At what share of Cu replaced by Be does the maximum gap near the Fermi level of Cu2O (Pn-3m) reach 0.819 eV, to within 0.020 eV? This question is addressed here by calculations with r2SCAN+D3(BJ)-ATM in the unnamed code. The set of settings at which calculations were possible is limited to 0, 3.12, 6.25 and 12.5 %.

The first calculation, at 12.5 %, gives 0.331 eV. A value that is too low at an extreme setting leaves only one direction open. Accordingly, 3.12 % was examined next, and it gave 0.686 eV.

The change was in the right direction but insufficient. Continuing in the same direction, a calculation at 0 % gives 0.817 eV. The target is thus reached within the tolerance, and the search ends here.